The share of Te replaced by Se at which CdTe (zinc blende) reaches a target maximum zone-centre vibration frequency

At which share of Te replaced by Se does the maximum zone-centre vibration frequency of CdTe (zinc blende) come to 175.6 cm⁻¹, within 0.8 cm⁻¹? Calculations with PBEsol, run in VASP 6.6.1, are used to find out. Results can only be obtained for 0, 25, 50, 75 and 100 %.

Starting at 75 %, the result is 177.5 cm⁻¹.

The value is above the target. One run alone does not indicate the direction, so a second is made at 100 %, giving 183.6 cm⁻¹.

The last step went the wrong way, so the next run is at 50 %, on the other side. It gives 173.4 cm⁻¹.

The target of 175.6 cm⁻¹ falls between the results of two adjacent settings, 50 % and 75 %, and no available setting lies between these. Neither result is within the tolerance. The best available is 75 %, giving 177.5 cm⁻¹, and a straight-line estimate places the target near 63 %.